Target: a band gap of 4.05 eV, within 0.10 eV. Candidates: 15 crystals that contain scandium. I calculate them one by one with LAK, in VASP.

Known mean nearest-neighbour distances of the candidates, from earlier calculations:

| candidate | structure | mean nearest-neighbour distance (Å) |
|---|---|---|
| Sc3AlC | Pm-3m | 2.453 |
| Sc3ZrN4 | Pm-3m | 2.279 |
| Lu2ScInN4 | I-4m2 | 2.322 |
| ScN | rock salt | 2.265 |
| ScZnInO4 | R3m | 2.053 |
| ScGa2N3 | Immm | 2.123 |
| Sc3AlN4 | P-43m | 2.014 |
| La2ScTiO6 | Fm-3m | 2.159 |
| KScHf2O6 | Amm2 | 2.091 |
| SrSc2TiO6 | R32 | 1.986 |
| ScNiSb | half-Heusler | 2.668 |
| ScInO3 | P3m1 | 2.138 |
| NaSc2AgTe2Se2 | P4/mmm | 2.900 |
| Sc2AsS | R-3m | 2.702 |
| KScTi2O6 | Amm2 | 1.987 |

Earlier results for crystals that contain scandium show that those with a larger mean nearest-neighbour distance mostly have a smaller band gap. I use this to choose candidates. First candidate: NaSc2AgTe2Se2. Result: 0.00 eV. Below target. The next choice is KScHf2O6, with a smaller mean nearest-neighbour distance of 2.091 Å, giving 4.00 eV. This crystal meets the target. Done after two runs.